**In-plane Young's modulus of CrClO (single layer) as a function of share of Cr replaced by V**

Which share of Cr replaced by V brings the in-plane Young's modulus of CrClO (single layer) to 119.54 N/m, within 4.00 N/m? PBE calculations in the unnamed plane-wave code are made at several settings to find out. The available settings are limited to 0, 25, 50 and 75 %.

The first run, at 75 %, gives 57.76 N/m. The starting setting lay at the limit of the range, and its value was below the target. All remaining candidates lay on one side of it. 50 % was tried next and gave 102.01 N/m. Since the target was not yet reached, the search goes further to 0 %, which gives 127.87 N/m. A linear estimate points to roughly 16 %, so the next run is at the nearest setting, 25 %. It gives 118.41 N/m. This meets the target of 119.54 N/m within the tolerance, and the search stops after four runs.